The aim is to find, among 13 crystals that contain germanium, one with an effective hole mass of 0.450 mₑ within 0.040 mₑ. Candidates are calculated one by one using GLLB-SC in GPAW. Structural relaxation was carried out separately, using rev-vdW-DF2, before the properties were calculated. Values of band gap from earlier calculations are available for all candidates:

```
candidate,structure,band gap (eV)
TiGeO3,R-3,2.1
Ge2BiSb3Te8,Cm,0.4
MgGeSn2O4,Cm,3.1
Ge4TeSeS2,Pc,1.0
GeSn3O4,C2/m,2.9
Ge2BiSb3S8,Cm,0.4
GeBiSb3Te7,P3m1,0.4
Ge2BiSb3Se8,Cm,0.5
GeBi3SbSe7,P3m1,0.6
Ge8Se7S,Cm,1.4
MgGeO2,C2/m,4.0
Ge4TeSe2S,Cm,1.1
CdGeO2,Pnma,2.9
```

Earlier results for crystals that contain germanium show that those with a larger band gap mostly have a larger effective hole mass, and this guides the choice of the next candidate.

The first candidate is TiGeO3, with a calculated effective hole mass of 0.569 mₑ. The result lies above the target. We therefore move to a smaller band gap and try Ge8Se7S (1.4 eV), which gives 0.454 mₑ. This crystal meets the target of 0.450 mₑ, which concludes the search after two runs.